### Target electron affinity: a search through films that contain aluminium

The question was which of 13 films that contain aluminium came to an electron affinity of 3.3 eV, within 0.1 eV. Candidates were calculated one after the other with LDA in VASP. The crystal structures had been relaxed with PBE before these calculations.

Values of band gap from earlier calculations, one per candidate:

```
candidate          crystal structure    film  band gap (eV)
GaAlAs2(11-20)                   R3m   4.1 Å            1.7
Al2InP3(11-20)                  P3m1   8.0 Å            1.4
InAlN2(010)                   Pmc2_1  17.4 Å            0.9
AlAs(110)                zinc blende   4.1 Å            1.9
KAlMo2O8(10-10)                P-3m1   9.7 Å            0.6
CaAl2GaAs(11-20)                P3m1   4.2 Å            0.6
AlN(110)                 zinc blende  12.4 Å            2.6
AlGaAsN(11-20)                  P3m1   7.2 Å            0.4
GaAlN2(11-20)                   P3m1   7.9 Å            2.0
AlGa2In2P5(11-20)                R3m   8.0 Å            1.3
AlB2N3(100)                     Imm2   8.2 Å            2.3
ScAlO3(11-20)                    R3c  10.2 Å            3.8
Al2CS(11-20)                    P3m1   5.2 Å            0.8
```

Guide for the choice: in earlier results for films that contain aluminium, those with a larger band gap mostly had a smaller electron affinity.

A first calculation on AlGa2In2P5(11-20) gave an electron affinity of 4.3 eV. Result too high. Moved to a larger band gap with AlN(110) (2.6 eV): 3.3 eV. The value fell within the tolerance, so the search ended with this crystal.